Search over 13 sheets that contain manganese for a density of states near the Fermi level of 0.52 states/eV per atom, within 0.02 states/eV per atom. One rev-vdW-DF2 calculation per candidate, run in VASP 6.6.1.

Known mean nearest-neighbour distances of the candidates, from earlier calculations:

```
candidate,form,mean nearest-neighbour distance (Å)
MnNiSe2,2 layers,2.361
MnOF,single layer,1.897
MnNiTe2,3 layers,2.560
MnFeSe2,2 layers,2.356
MnGe2Se4,single layer,2.532
MnGe2Te4,single layer,2.742
MnFeTe2,single layer,2.567
MnGa2S4,single layer,2.317
MnCrP2S6,single layer,2.150
Mn2As3P2Cl3,2 layers,2.409
TiMnS2Br2,2 layers,2.462
MnSiS3,single layer,2.321
Mn2P2Te3S3,single layer,2.316
```

The choice of candidates follows a trend seen earlier for sheets that contain manganese. Those with a larger mean nearest-neighbour distance mostly have a higher density of states near the Fermi level.

Starting with MnFeTe2: 0.63 states/eV per atom.

Above target. Next is TiMnS2Br2, with a smaller mean nearest-neighbour distance of 2.462 Å: 0.64 states/eV per atom.

The result for TiMnS2Br2 moved away from the target, against the rule of thumb. Mean nearest-neighbour distance is not all that counts. The search continues. To bring the value down, MnSiS3 is chosen for its smaller mean nearest-neighbour distance (2.321 Å). Result: 0.45 states/eV per atom.

Drawing a straight line through the last two results gives about 2.373 Å for the mean nearest-neighbour distance. Of those left, MnNiSe2 (2.361 Å) is nearest: 0.53 states/eV per atom.

MnNiSe2 meets the target with 0.53 states/eV per atom.